### Finding the thickness of a film with (110) faces that gives AlRh (CsCl type) a chosen surface energy

At which thickness of a film with (110) faces does the surface energy of AlRh (CsCl type) come to 1.750 J/m², within 0.008 J/m²? This is answered with PBE in GPAW. Runs are available only at 4.2, 6.4, 8.5 and 10.6 Å.

At 8.5 Å, the first run gives 1.786 J/m².

The value is too high. The direction is not yet known. A second run at 4.2 Å gives 1.912 J/m².

The direction was wrong. The next run is therefore at 10.6 Å. It gives 1.754 J/m².

This meets the target of 1.750 J/m² within the tolerance. The search is complete.